Wanted is the strain along [010] under uniaxial stress at which the volume per atom of HfMoO5 (Pmn2_1) comes to 14.39 Å³, give or take 0.02 Å³. The answer comes from calculations with PBE in VASP 6.6.1. Results can be obtained at -1.2, 0, +1.2 and +2.4 % only.

A first calculation at 0 % yields 14.50 Å³.

So far the value is too high. It is known that stretching a crystal usually gives it more volume. This points to -1.2 % as the next setting. The result is 14.39 Å³. This is within the tolerance of the target. The search ends with two runs in total.